Among 11 crystals of four elements, we seek one whose elastic constant C11 equals 76.8 GPa within 7.0 GPa, evaluating the candidates one after another with optB88-vdW in SIESTA 5.4.2.

For each candidate, the formation energy has already been calculated, and these values are collected in the following table.

```
candidate           formation energy (eV/atom)
K2SrSb2O7 (I4/mmm)                       −1.99
Li5AgSO2 (P4/mmm)                        −1.60
Ba2ZrPbO6 (Fm-3m)                        −2.94
Ba2TiPbO6 (Fm-3m)                        −2.75
Zn6Te2Se3S (P3m1)                        −0.62
Mg4SiSnO8 (F-43m)                        −2.82
ZnBeTeSe (P3m1)                          −0.50
LiMgAgSn (F-43m)                         −0.25
Ga3InSe2S2 (P3m1)                        −0.67
Mg4SiPbO8 (F-43m)                        −2.63
CdPbPF (P4/nmm)                          −0.95
```

For crystals of four elements, earlier results indicate that the elastic constant C11 is mostly lower where the formation energy is higher, and the search made use of this.

The first candidate is Li5AgSO2, whose elastic constant C11 comes out as 95.9 GPa. Since the result lies above the target, we turn to a crystal with a higher formation energy, namely Ga3InSe2S2 (−0.67 eV/atom), which yields 81.2 GPa. This crystal therefore meets the target of 76.8 GPa, which completes the search after two runs.